The task is to find the share of Te replaced by Se that brings the lattice parameter c of AlAgTe2 (I-42d) to 11.41 Å, within 0.06 Å. Each run is a calculation with PET-MAD-S 1.6+D3(BJ) in UPET 0.3.1. The calculations are limited to the settings 0, 50, 75 and 100 %.

At 0 %, the calculation gives 11.97 Å. The first setting lies at the end of the range. Its value is too high. So the search continues on the one side that is left, with 75 %. This gives 11.11 Å.

A straight line through the last two runs reaches the target at about 49 %. The nearest available setting is 50 %. It gives 11.42 Å. That is close enough to 11.41 Å. No further run is needed.